Search for a target bulk modulus among crystals of space group P4/mmm

This section searches 11 crystals of space group P4/mmm for one whose bulk modulus is 52.30 GPa, within 7.00 GPa. Each candidate is calculated separately with PET-OMat-S in UPET 0.3.1.

Values of mean nearest-neighbour distance from earlier calculations are available for all candidates and are given below.

```
candidate,mean nearest-neighbour distance (Å)
Ti2TaRu3,2.6847
InNi2Au,2.7119
SrYFe2O5,2.1265
MnCuTe2,2.7990
RbYV2O6,2.0880
TiCrC2,2.1069
Ta2CuRu,2.7069
ZnFe2Co,2.5591
Mg6AgAu,3.0052
Mn4In5Ni,2.8261
Ca2SnPI3,3.0940
```

Previous results for crystals of space group P4/mmm show mean nearest-neighbour distance and bulk modulus varying in opposite directions in most cases, those with a larger mean nearest-neighbour distance having a lower bulk modulus. This was used to direct the search.

Starting with Ca2SnPI3, the calculated value is 32.07 GPa.

The value falls short of the target. The next candidate therefore has a smaller mean nearest-neighbour distance: Mg6AgAu, at 3.0052 Å, which gives 48.72 GPa.

Its value lies within the tolerance, and it is thus the crystal sought.